I sought the biaxial strain in the (001) plane at which the minimum direct gap of Mg4SiSnO8 (F-43m) reaches 2.80 eV within 0.02 eV, using PBE calculations in VASP. Calculations can be carried out only at the following settings: -1.5, 0, +1.5 and +3 %.

The initial calculation at 0 % resulted in 3.04 eV.

The result is too high, but one point cannot show the direction of change, so I added a run at +3 %. This gave 2.80 eV. With this value inside the tolerance, I stopped the search after two runs in total.